# A target minimum direct gap among crystals of space group Pna2_1

Among 10 crystals of space group Pna2_1, we look for one with a minimum direct gap of 1.67 eV, to within 0.20 eV. Calculations use PBE in CP2K 2026.2, one candidate per run.

For each candidate, the mean atomic mass is known in advance:

```
candidate  mean atomic mass (u)
CdP2                      58.12
LiP5                      26.97
LiInSe2                   69.93
LiGaO2                    27.17
SiO2                      20.03
CdSb2                    118.64
CO2                       14.67
CdAs2                     87.42
SnO2                      50.24
GeO2                      34.88
```

Earlier results for crystals of space group Pna2_1 point to a trend. A higher mean atomic mass mostly comes with a smaller minimum direct gap, so we pick candidates accordingly.

First up is SnO2, which gives 2.13 eV.

The value is above the target. A higher mean atomic mass is therefore sought, and CdP2 (58.12 u) is calculated next, giving 1.66 eV.

The value is within the tolerance, so the search ends with this crystal after two runs.